## A search over crystals that contain tin for a set transverse speed of sound

Exercise: which of 8 crystals that contain tin has a transverse speed of sound of 1.4 km/s, within 0.1 km/s? The transverse speed of sound is calculated with PET-OMat-S in UPET 0.3.1, one candidate at a time. The mean atomic mass of each candidate is already known. It is listed below.

| candidate | mean atomic mass (u) |
|---|---|
| Si2Ge2Sn (R3m) | 64 |
| MgAuSn (half-Heusler) | 113 |
| CoAuSn2 (P-3m1) | 123 |
| Ge5Sn2C (R3m) | 77 |
| Re3SnC (Pm-3m) | 138 |
| Si7Sn (Pm) | 39 |
| CoSn (CsCl type) | 89 |
| Si3Ge2Sn (Cm) | 58 |

Earlier results for crystals that contain tin show that those with a higher mean atomic mass mostly have a lower transverse speed of sound. We use this to choose the next candidate.

First we calculate Si2Ge2Sn. This gives 3.1 km/s.

We are too high. A crystal with a higher mean atomic mass should help. MgAuSn has 113 u and gives 1.1 km/s.

The value falls short of the target. Next is CoSn, with a lower mean atomic mass, namely 89 u. The calculation gives 1.4 km/s.

So this is the crystal we wanted. The search took three runs.